This entry seeks, among 11 crystals of space group P-6m2 that contain bromine, one with a density of states near the Fermi level of 0.681 states/eV per atom, within 0.030 states/eV per atom. The density of states near the Fermi level is calculated for one candidate at a time with rev-vdW-DF2 in VASP.

Each candidate's volume per atom, taken from earlier calculations, is shown in the following table.

| candidate | volume per atom (Å³) |
|---|---|
| NbWP2Br2 | 19.4 |
| WMoP2Br2 | 18.6 |
| WBiBr | 23.4 |
| MoSbBr | 22.5 |
| WSbBr | 22.2 |
| VMnBr2N2 | 17.2 |
| ZnPbBiBr | 29.6 |
| NbSbBr | 23.5 |
| MoAsBr | 19.9 |
| Tl2SbBr | 42.6 |
| MnWP2Br2 | 23.4 |

Earlier results for crystals of space group P-6m2 that contain bromine show that those with a larger volume per atom mostly have a lower density of states near the Fermi level. This guides the choice among the candidates. The first candidate is WBiBr, with a density of states near the Fermi level of 0.853 states/eV per atom. With the result too high, NbSbBr is chosen for its larger volume per atom of 23.5 Å³. It returns 0.694 states/eV per atom. With this result, the crystal sought has been found, and the search stops after two runs.